The target is a surface energy of 0.706 J/m² for LaHS (P4/nmm), within 0.010 J/m², and the variable to adjust is the thickness of a film with (100) faces. Each run was a calculation with PBE in the unnamed code. For this part of the report, the only settings that could be modelled were 4.1, 8.1, 12.2 and 16.3 Å.

The first run, at 16.3 Å, gives 0.908 J/m². The first run used the setting at one end of the available range, and the value it gave was too high. This meant that only the settings on one side of it were left to try, so the next run used 12.2 Å, which gave 0.901 J/m². The last step went the right way but not far enough, so the next run was further on, at 4.1 Å. It gives 0.712 J/m². The result is within the tolerance of the target, so the search finished after three runs.